## Minimum direct gap of TiSnO3 (Amm2) as a function of pressure

The aim is to find the pressure at which the minimum direct gap of TiSnO3 (Amm2) reaches 1.67 eV, within 0.02 eV. This is determined by calculations with PBEsol in VASP. No settings other than 0, 2.5, 5 and 10 GPa are accessible to calculation.

Starting at 0 GPa, the calculation gives 1.86 eV. At the limit of the range the value obtained was higher than required. The search therefore moves inward to 2.5 GPa, for which the calculation gives 1.77 eV.

Drawing a straight line through the two latest results gives about 5.3 GPa for the target. The run is made at 5 GPa, the nearest available setting, and yields 1.67 eV. As this is within the tolerance of the target value, no further runs were made. The search required three runs.